**Target in-plane stress for Zn2CdHgTe4 (Cm): search over biaxial strain in the (001) plane**

For Zn2CdHgTe4 (Cm), we look for the biaxial strain in the (001) plane at which the in-plane stress equals 0.67 GPa to within 0.07 GPa. Each run uses Stillinger-Weber in LAMMPS. The setting can take the values -1, -0.5, +0.5 and +1 %, and runs at intermediate settings are not possible.

We start at -0.5 % and obtain -0.36 GPa. So far the result is too low. It is known that more stretching needs more tensile stress. This points to +0.5 % as the next setting, which yields 0.36 GPa.

A linear estimate from the last two runs puts the target near +0.93 %. We run at +1 %, the closest available setting, and obtain 0.71 GPa. With this, the target is met and the search is complete.